Finding the biaxial strain in the (001) plane that gives TaVSe5 (Pm) a wanted volume per atom

For TaVSe5 (Pm), the volume per atom is to be brought to 27.8 Å³, within 0.1 Å³, by choosing the biaxial strain in the (001) plane. Calculations with PET-OMat-S+D3(BJ) in UPET at different settings settle the question. Calculations are available only at -1, 0, +1 and +2 %, so the answer has to be chosen from among these settings.

The search opens with a run at 0 %, which gives 27.4 Å³. The result up to now is too low. It is known that stretching a crystal usually gives it more volume, so the setting should be changed in that sense, and we therefore try +2 %, obtaining 28.3 Å³. Taking the last two runs as points on a straight line puts the target at roughly +0.9 %. Running at +1 %, as near to that as the settings allow, gives 27.8 Å³. Since this lies within the tolerance of the target value, we stop here, having made three runs in total.